Adjusting pressure to bring MnTe (NiAs type) to a target maximum atomic spin moment

Aim of these runs: find the pressure at which the maximum atomic spin moment of MnTe (NiAs type) comes to 3.63 μB within 0.01 μB. Method: PBEsol, program: GPAW. The settings available to me are 0, 0.5, 1 and 2 GPa, and no others.

First run at 1 GPa: 3.54 μB. This falls short of the target. I do not yet know the direction, so the second run is at 0.5 GPa. Result: 3.59 μB.

Taking the last two points as a straight line puts the target at roughly 0.10 GPa, so I go to 0 GPa, the nearest setting. It gives 3.63 μB. The result matches the target of 3.63 μB closely enough, so I end the search.